Search among crystals that contain sulfur by minimum direct gap

Sought is the one among 8 crystals that contain sulfur whose minimum direct gap equals 2.07 eV within 0.02 eV. Each candidate is calculated in turn with PBEsol using Quantum ESPRESSO 7.5. Structural relaxation preceded the calculations and was done with r2SCAN+D3(BJ). Known values of mean atomic mass for all candidates:

| candidate | structure | mean atomic mass (u) |
|---|---|---|
| ZrSnSe2S2 | P3m1 | 72.00 |
| Pd3P2S8 | P-3m1 | 49.05 |
| MoTeS | P6_3mc | 85.20 |
| Ga4Se3S | P3m1 | 68.48 |
| Al4Se3S | P3m1 | 47.11 |
| Bi2TeS2 | R-3m | 121.94 |
| Hf2Se3S | P3m1 | 104.33 |
| In4Se3S | P3m1 | 91.03 |

Since earlier results for crystals that contain sulfur show a smaller minimum direct gap mostly where the mean atomic mass is higher, the candidates are chosen with this in mind.

1. The first candidate is Pd3P2S8, with a minimum direct gap of 1.56 eV.
2. For Al4Se3S, chosen for its lower mean atomic mass of 47.11 u after a result that was too low, the calculation gives 2.06 eV.

That is close enough to 2.07 eV, so the search stops after two runs.